Goal: a mean nearest-neighbour distance of 2.1077 Å, with a tolerance of 0.0300 Å. Candidates: 9 crystals that contain lanthanum. Method: r2SCAN in VASP 6.6.1, one crystal per run.

Candidates with their known mean atomic mass:

```
candidate   structure  mean atomic mass (u)
Sr3LaBi2         Immm                 136.6
NaLaZrHfO6      F-43m                  52.8
La2CdRh2       P4/mbm                 119.2
La2TiNiO6       Fm-3m                  48.0
LaIrSi3          I4mm                  83.1
La2YAlO6       P4/mmm                  49.0
La2TiO5          Pnma                  50.7
LaPd2P2        I4/mmm                  82.7
LaCoO3           R-3c                  49.2
```

For crystals that contain lanthanum, a higher mean atomic mass has mostly come with a larger mean nearest-neighbour distance in earlier results, and the choice uses this.

1. Starting with LaIrSi3 gives 2.5419 Å.
2. To bring the value down, the next candidate has a lower mean atomic mass: NaLaZrHfO6 (52.8 u). It returns 2.2121 Å.
3. The last result is above the target, so the search moves to a lower mean atomic mass. La2TiNiO6, with 48.0 u, gives 2.0962 Å.

With this result, the crystal sought is identified.